Search over thickness of a film with (100) faces for Zr2Ti2NbN5 (C2/m), target density of states near the Fermi level 0.62 states/eV per atom within 0.01 states/eV per atom, using PBEsol in SIESTA. Choice of setting is restricted to 4.5, 8.9, 13.4 and 17.9 Å.

Run 1, at 8.9 Å, gives 0.50 states/eV per atom. Below target, direction unknown. Second run at 4.5 Å: 0.62 states/eV per atom. This is within tolerance, and the search ends after two runs.